The goal is to find, among 8 crystals that contain indium, one with a Fermi velocity of 7.978 ×10⁵ m/s ± 0.100 ×10⁵ m/s. Each candidate is calculated with PW91 in VASP.

For all candidates, the mean atomic mass is known in advance:

| candidate | mean atomic mass (u) |
|---|---|
| InSb (rock salt) | 118.29 |
| InNiSi (I4mm) | 67.20 |
| InAg2Sn (Cmmm) | 112.32 |
| InBi (rock salt) | 161.90 |
| InN (WC type) | 64.41 |
| InAs (rock salt) | 94.87 |
| InP (rock salt) | 72.90 |
| GaInBi2 (P4/mmm) | 150.63 |

For crystals that contain indium, earlier results link a higher mean atomic mass to a higher Fermi velocity in most cases. This trend guides which candidate is tried next.

The search begins with GaInBi2, whose Fermi velocity is 9.588 ×10⁵ m/s. The result is above the target. We move to a lower mean atomic mass and try InSb (118.29 u), which gives 9.571 ×10⁵ m/s. Above the target, so the search turns to a lower mean atomic mass. InAs, at 94.87 u, yields 8.017 ×10⁵ m/s. This crystal meets the target of 7.978 ×10⁵ m/s within tolerance, so the search stops.